Using VASP 6.6.1 with LDA, we search for the strain along [001] under uniaxial stress at which NbP (I4_1md) reaches a transverse strain of 0.537 %, within 0.050 %. Calculations are available only at the following settings: -2, -1, +1 and +2 %.

The first run, at +1 %, gives -0.265 %.

The value so far is too low. Since a crystal that is stretched in one direction usually shrinks across it, the next setting should lie on the side this indicates, so we try -2 %. It gives 0.521 %.

This lies close enough to the target, and we stop here.